The task is to pick from 12 crystals that contain selenium the one whose maximum zone-centre phonon frequency without LO shift comes within 8 cm⁻¹ of 126 cm⁻¹. Calculations with PET-OMat-S in UPET are run for one candidate at a time. For each candidate, the volume per atom has been calculated before, and we gather these values in the table below.

```
candidate,structure,volume per atom (Å³)
Mg2Zn3SeS4,R3m,22.0
NiCu3Se2S2,Cmm2,19.7
TeSeO2,P4/mmm,21.8
Mg2TeSe,P-6m2,23.9
Sn3TeSeS,P3m1,28.6
Mg2PbSe3,P-3m1,23.8
Zn2Hg2SeS3,P3m1,24.3
Zn4Hg2SeS5,P3m1,22.9
SrSe,rock salt,31.3
Ca3Se2S,P-6m2,25.7
Mg4P2Se,P4/mmm,21.8
CuHgSeS,P3m1,23.6
```

For crystals that contain selenium, earlier results indicate that volume per atom and maximum zone-centre phonon frequency without LO shift mostly run against each other. A larger volume per atom tends to mean a smaller value of maximum zone-centre phonon frequency without LO shift, and we let this steer the search. Beginning with Zn2Hg2SeS3, we find 312 cm⁻¹. This is too high, so we turn to a crystal with a larger volume per atom: SrSe, whose volume per atom is 31.3 Å³. It gives 127 cm⁻¹. This is the crystal we were looking for, and it took two runs to find it.